Finding a target density among crystals of space group P-62m that contain silver

Question: which of 13 crystals of space group P-62m that contain silver has a density of 9.04 g/cm³, within 0.20 g/cm³? Density was calculated one candidate at a time with r2SCAN in VASP 6.6.1. Candidates with their known mean atomic mass:

| candidate | mean atomic mass (u) |
|---|---|
| K5AgSe3 | 60.03 |
| ScAgSi | 60.30 |
| CaAgAs | 74.29 |
| YAgSi | 74.95 |
| LuAgSi | 103.64 |
| YAgGe | 89.80 |
| ScAgGe | 75.15 |
| V3Ag2TeS6 | 57.38 |
| CaAgGe | 73.53 |
| CaAgP | 59.64 |
| ZnNiAg | 77.31 |
| Ca3Ag3As2P | 69.41 |
| K5AgTe3 | 76.24 |

The choice is guided by earlier results for crystals of space group P-62m that contain silver, where a higher mean atomic mass mostly came with a higher density.

The first run, for K5AgSe3, gives 2.73 g/cm³.

Since the value is too low, a higher mean atomic mass is needed. YAgGe, with 89.80 u, gives 7.23 g/cm³.

A straight line through the last two results puts the target at a mean atomic mass of about 101.77 u. The closest remaining candidate is LuAgSi (103.64 u), which gives 9.10 g/cm³.

This crystal meets the target within the tolerance. Total: three runs.